Which strain along [001] under uniaxial stress brings the volume per atom of Al3Ga5N8 (Cm) to 11.082 Å³, within 0.010 Å³, was established by successive PBEsol calculations with VASP. Only the settings -2, -1, 0, +1 and +2 % can be examined, as the runs are restricted to these values.

At 0 %, the initial run yields 11.027 Å³. Because stretching a crystal usually gives it more volume, a result that is too low points to the side of the range where +2 % lies, and the run at that setting gave 11.126 Å³. A linear estimate based on the two most recent runs places the target near +1.1 %, so the next calculation is made at +1 %, the closest available setting. It yields 11.076 Å³. This is close enough to the target of 11.082 Å³, and the search ended after three runs.